## Determination of the pressure at which TaN (WC type) attains a given lattice parameter a

Calculations with PBEsol in VASP are used to determine the pressure at which the lattice parameter a of TaN (WC type) equals 2.911 Å, within 0.002 Å. Calculations can be carried out at the following settings only: 0, 3, 6, 9 and 12 GPa.

A starting value of 2.926 Å is obtained at 0 GPa. The next setting is fixed by the observation that pressure usually shortens the lattice parameters. As the present value is too high, the run is made at 6 GPa. It gives 2.910 Å. This is within the tolerance, and the search is ended. From interpolation between the runs, the setting for exactly 2.911 Å is estimated to be about 5.63 GPa.